Finding the strain along [100] under uniaxial stress at which PdGe (Pnma) reaches a chosen uniaxial stress

For PdGe (Pnma), the question is what strain along [100] under uniaxial stress gives a uniaxial stress of 0.174 GPa, within 0.030 GPa. Runs at different settings were calculated in SevenNet 0.13.0 with SevenNet-0. It should be kept in mind that runs are possible only at -1, -0.5, +0.5 and +1 %.

The value at -1 %, the first setting tried, is -0.321 GPa. Because more stretching needs more tensile stress, and the value at this point is too low, it makes sense to move to -0.5 %. This run gave -0.152 GPa. The last two results suggest, using a straight line, that the target lies at about +0.46 %. The run at +0.5 %, the nearest available setting, gives 0.175 GPa. With this value inside the tolerance, the search is finished.